We are looking among 12 crystals of three elements for one with a Young's modulus of 66 GPa, give or take 8 GPa. Each candidate is calculated separately with SevenNet-0+D3(BJ) in SevenNet 0.13.0.

The table shows the mean nearest-neighbour distance of every candidate, taken from earlier calculations.

| candidate | structure | mean nearest-neighbour distance (Å) |
|---|---|---|
| Al4SbAs3 | Cm | 2.468 |
| In4Se3S3 | P2/m | 2.614 |
| Ga5As4P | R3m | 2.423 |
| ZnSn7O8 | Cm | 2.171 |
| BaLiF3 | cubic perovskite | 2.176 |
| Sc4Zr3O12 | R-3 | 2.070 |
| ScGaO3 | C2/m | 1.897 |
| LiTaO2 | P6_3/mmc | 2.115 |
| Ga4SeS3 | Cm | 2.358 |
| ScAlO3 | C2/m | 1.833 |
| SiSn3O8 | P2 | 1.910 |
| Sc4AlN5 | C2/m | 2.165 |

We can use what is known for crystals of three elements. In earlier results, those with a larger mean nearest-neighbour distance mostly had a lower Young's modulus, so that is how we pick.

Starting with ScAlO3, we get 181 GPa.

Too high. We move to a larger mean nearest-neighbour distance and take Sc4AlN5, with 2.165 Å, which gives 302 GPa.

The result for Sc4AlN5 moved away from the target, against the rule of thumb, so mean nearest-neighbour distance is not all that counts. We continue. Since that is too high, we choose In4Se3S3, with a larger mean nearest-neighbour distance of 2.614 Å, and obtain 31 GPa.

Drawing a line through the last two points, the target sits near a mean nearest-neighbour distance of 2.556 Å. Al4SbAs3 comes closest with 2.468 Å and gives 72 GPa.

That is close enough to 66 GPa. This crystal is the answer, and the search took four runs.